Matching a wanted surface energy within films that contain indium

This search goes through 9 films that contain indium looking for a surface energy of 1.3 J/m², within 0.1 J/m². We run PET-MAD-S 1.6 in UPET on one candidate at a time.

From previous calculations we know the mean nearest-neighbour distance for every candidate. Here they are:

<table>
<tr><th>candidate</th><th>crystal structure</th><th>film</th><th>mean nearest-neighbour distance (Å)</th></tr>
<tr><td>In2CS(11-20)</td><td>R3m</td><td>3.8 Å</td><td>2.197</td></tr>
<tr><td>In6AsP5(010)</td><td>Cm</td><td>18.8 Å</td><td>2.546</td></tr>
<tr><td>Ga2In2As3P(010)</td><td>Cm</td><td>8.2 Å</td><td>2.454</td></tr>
<tr><td>YSc2InN4(100)</td><td>I-4m2</td><td>4.6 Å</td><td>2.186</td></tr>
<tr><td>In2O3(0001)</td><td>R-3c</td><td>9.8 Å</td><td>2.077</td></tr>
<tr><td>GaInTe2(11-20)</td><td>R-3m</td><td>6.3 Å</td><td>2.823</td></tr>
<tr><td>GaInBiAs(11-20)</td><td>R3m</td><td>4.5 Å</td><td>2.542</td></tr>
<tr><td>NbInSi2(11-20)</td><td>R3m</td><td>3.4 Å</td><td>2.509</td></tr>
<tr><td>In4AsP3(11-20)</td><td>P3m1</td><td>4.2 Å</td><td>2.504</td></tr>
</table>

Among films that contain indium, a larger mean nearest-neighbour distance has mostly gone with a lower surface energy in earlier results, so that is our guide here. The first candidate is GaInTe2(11-20), and it gives 0.3 J/m². Since we fell short, the next candidate is YSc2InN4(100), whose mean nearest-neighbour distance is smaller at 2.186 Å. It comes out at 1.1 J/m². To bring the value up to the target, we chose a crystal with a smaller mean nearest-neighbour distance, namely In2O3(0001) at 2.077 Å. The result is 1.4 J/m². This is the one we were looking for, found after three runs.